The aim here is to find the biaxial strain in the (100) plane for which Fe2C (Pnnm) has a maximum atomic spin moment of 1.800 μB, within 0.008 μB, using LDA calculations in CP2K. Prior to these calculations, the structures were relaxed with PBEsol. Runs are limited to -1.5, 0, +1.5 and +3 %, and no intermediate settings are available.

At −1.5 %, the starting point, the result is 1.642 μB.

At the extreme setting used first, the value was too low. Settings on one side are therefore the only ones left, and 0 % was tried next. It gave 1.703 μB.

The last two results define a straight line that meets the target at about +2.4 %. At +3 %, the nearest setting available, the value is 1.801 μB.

This agrees with the target of 1.800 μB within the tolerance, and the search ends after three runs.